## A target volume per atom among crystals that contain gallium

The task is to find which of 9 crystals that contain gallium has a volume per atom of 21.3 Å³, within 0.5 Å³. The volume per atom is calculated for one candidate at a time, with MACE-MPA-0 in MACE 0.3.16. The following list gives the known mean atomic mass for all candidates.

```
candidate	structure	mean atomic mass (u)
GaInAsP	C2	73
TiNbGa2	Pmmm	70
Ga2InN3	C222_1	49
ScAl6Ga4InN12	P1	32
Zn2GaAgS4	Aem2	55
GaN	R-3m	42
Al2Ga3As4N	R3m	58
Ga2CdTe4	I-4	109
Al4GaSb2AsP2	C2	56
```

Within crystals that contain gallium, those with a higher mean atomic mass have in earlier results mostly shown a larger volume per atom, so the mean atomic mass serves as a guide when choosing among the candidates.

1. For the first candidate, ScAl6Ga4InN12, the calculation gives 11.7 Å³.
2. That is too low, so the next candidate should have a higher mean atomic mass: Al2Ga3As4N, with 58 u, which gives 21.3 Å³.

The search is thus finished after two runs, since this crystal is the one we set out to find.